A bulk modulus of 176 GPa, to within 4 GPa, is the aim of a search among 10 crystals of space group P-43m that contain nitrogen. Candidates are calculated one at a time with PBE in VASP.

For each candidate, the formation energy from earlier calculations is shown in the table.

| candidate | formation energy (eV/atom) |
|---|---|
| Al4AsN3 | -0.794 |
| Ga4P3N | -0.283 |
| AlB3N4 | -0.958 |
| Mg4SnN4 | -0.296 |
| Al4P3N | -0.646 |
| Al3InN4 | -0.960 |
| Ga3InN4 | -0.279 |
| In4AsN3 | 0.189 |
| In4P3N | -0.057 |
| B4P3N | -0.279 |

For crystals of space group P-43m that contain nitrogen, a higher formation energy has mostly been found together with a lower bulk modulus. The next candidate is chosen on this basis.

The first candidate is Al4AsN3, for which a bulk modulus of 140 GPa is obtained. As the value is too low, Al3InN4 is calculated next, its formation energy being lower at -0.960 eV/atom. The result is 173 GPa. The crystal sought is thus found after two runs.